We looked for the pressure that brings the volume per atom of Ba2TiSnO6 (P4/mmm) to 13.150 Å³, with a tolerance of 0.050 Å³, using PET-MAD-S 1.6 in UPET. The runs were limited to 0, 4, 8 and 16 GPa, so no other settings were available to us.

The first run, at 0 GPa, gives 13.451 Å³.

Since pressure lowers the volume per atom and our value was too high, it made sense to try 4 GPa next. That run gave 13.139 Å³. This is close enough to 13.150 Å³, and we are done after two runs.